We want to find which of 15 crystals of the Cu3Au type has a bulk modulus of 76 GPa, within 9 GPa. We calculate the bulk modulus for one candidate at a time with r2SCAN in the unnamed plane-wave code.

Earlier calculations give the volume per atom of each candidate, as listed below.

| candidate | volume per atom (Å³) |
|---|---|
| Cu3Au | 13.01 |
| LuAl3 | 17.98 |
| CoAu3 | 16.36 |
| NiMo3 | 14.28 |
| LiCd3 | 20.00 |
| LuIn3 | 23.73 |
| Th3Sc | 30.71 |
| LuGa3 | 18.06 |
| TiPt3 | 15.07 |
| InPt3 | 16.17 |
| RhRu3 | 13.57 |
| Cd3Cu | 18.33 |
| GaPt3 | 14.92 |
| Li3Cu | 15.12 |
| TaPt3 | 15.65 |

The choice follows a trend from earlier results. In crystals of the Cu3Au type, the bulk modulus is mostly lower when the volume per atom is larger. We start with LuAl3, whose bulk modulus comes out at 88 GPa. To bring the result down, we look for a crystal with a larger volume per atom. Cd3Cu, at 18.33 Å³, gives 76 GPa. This matches 76 GPa within the tolerance, so the search ends here after two runs.